To find which of 11 crystals of space group Pmmm reaches a bulk modulus of 202.47 GPa, to within 7.00 GPa, the candidates go through PET-OMat-S calculations in UPET one at a time.

Each candidate's volume per atom has been calculated before. The values are as follows.

```
candidate   volume per atom (Å³)
MnFeNi5Pt                 11.878
CdPb3Te3Se                32.397
MnCrB4                     7.564
Y2Sc3AlN6                 12.278
TiTa2NbO8                 11.851
Mn2HgSn                   18.044
FePdPt2                   14.221
CoNiPtRu                  12.867
Zr5CrN6                   11.681
CoNi8Ru3                  11.667
Hg2Sn2TeS3                25.310
```

Within crystals of space group Pmmm, earlier results link a larger volume per atom to a lower bulk modulus in most cases. That link steers the choice. Calculated first, MnFeNi5Pt yields a bulk modulus of 178.84 GPa. That is too low, so the next candidate should have a smaller volume per atom: CoNi8Ru3, at 11.667 Å³. It gives 198.61 GPa. CoNi8Ru3 gives 198.61 GPa, close enough to 202.47 GPa, and the search is complete after two runs.